The question is which strain along a shortest lattice vector under uniaxial stress brings the minimum direct gap of PtSnS4 (single layer) to 1.903 eV, within 0.009 eV. Calculations with r2SCAN in VASP 6.6.1 answer it. The set of possible settings is limited to 0, +1, +2 and +3 %.

First setting: +2 %. Result: 1.928 eV. The value exceeds the target. One run cannot show which way to go. A second run at 0 % gives 1.988 eV.

The linear estimate from the last two runs is about +2.8 %. The closest setting on offer is +3 %. The result is 1.881 eV. No setting meets the target. The neighbouring settings +2 % and +3 % bracket 1.903 eV. Neither result is within the tolerance. The closer one is +3 %, at 1.881 eV. A straight line between the two reaches 1.903 eV at about +2.5 %.